# Selecting crystals that contain rubidium by their volume per atom

Among 11 crystals that contain rubidium, we searched for one with a volume per atom of 30.03 Å³ to within 0.90 Å³. Each candidate was calculated in turn with r2SCAN as implemented in GPAW.

The candidates and their known mean atomic mass are listed below.

```
candidate    structure  mean atomic mass (u)
Rb2SnI5Cl         I4mm                 106.6
Rb2SnCl6         Fm-3m                  55.8
Rb3AuO           Pm-3m                  93.9
CsRbPdBr5Cl       Imm2                  84.4
Rb2NaYF6         Fm-3m                  39.7
CsRbH2          P4/mmm                  55.1
Rb6SbPTe8         Amm2                 105.4
CsRbPdIBr5        Imm2                  94.6
RbCdSb          P4/nmm                 106.5
Rb2LaAgCl6       Fm-3m                  63.0
CsRb3Na2O6        Pmm2                  44.3
```

Earlier results for crystals that contain rubidium show that those with a higher mean atomic mass mostly have a larger volume per atom. This trend guides the choice of candidates. For the first candidate, Rb6SbPTe8, the volume per atom came out as 43.02 Å³. To lower the result, the next candidate needed a lower mean atomic mass. Rb2LaAgCl6, with 63.0 u, gave 32.39 Å³. From the last two results, a linear estimate puts the target at a mean atomic mass of roughly 53.6 u. Among those left, CsRbH2 is nearest with 55.1 u. It yielded 30.04 Å³. It is therefore the crystal that was looked for. The search required three runs.